The target is a mean nearest-neighbour distance of 1.9853 Å for AlGaIn2O6 (R3), within 0.0020 Å. The corresponding biaxial strain in the (0001) plane is located by a sequence of revPBE calculations in SIESTA 5.4.2. The set of settings at which runs are possible is limited to -3, -2, -1 and 0 %.

At -3 %, the first calculation yields 1.9643 Å. The current value is too low. It is known that stretching a crystal usually moves its atoms apart. The search therefore moves to -2 %, which yields 1.9740 Å. The straight line through the two most recent results meets the target at roughly -0.8 %. At -1 %, the nearest setting that can be used, the calculation gives 1.9844 Å. The target, 1.9853 Å, is thus reached within the tolerance after three runs.